**Finding the biaxial strain in the (001) plane that gives MgPbBi2 (P4/mmm) a target strain normal to the plane**

Target: a strain normal to the plane of −1.050 % for MgPbBi2 (P4/mmm), within 0.300 %. The biaxial strain in the (001) plane is varied. Runs use LDA in CP2K. Runs are available only at -2.4, -1.2, +1.2 and +2.4 %.

The search starts at +2.4 %. The result is −2.845 %. The value so far is too low. Since a crystal that is stretched in a plane usually gets thinner across it, the next setting is −1.2 %. It gives 1.268 %. By a straight line through the last two results, the target lies near +0.8 %. So the next run is at +1.2 %. It gives −1.247 %. This meets the target of −1.050 %. No further runs.